The question is which biaxial strain in the (010) plane brings the in-plane stress of CoMoB (Pnma) to -2.152 GPa, within 0.500 GPa. It is answered by PET-MAD-S 1.6 calculations carried out with UPET. Runs are available at -1, -0.5, +0.5 and +1 % and at no intermediate or further settings.

Starting at +1 %, the calculated value is 4.807 GPa.

The result so far is too high. Since more stretching needs more tensile stress, the next run used -0.5 %, which gave -2.355 GPa.

Since this is close enough to -2.152 GPa, the search is complete.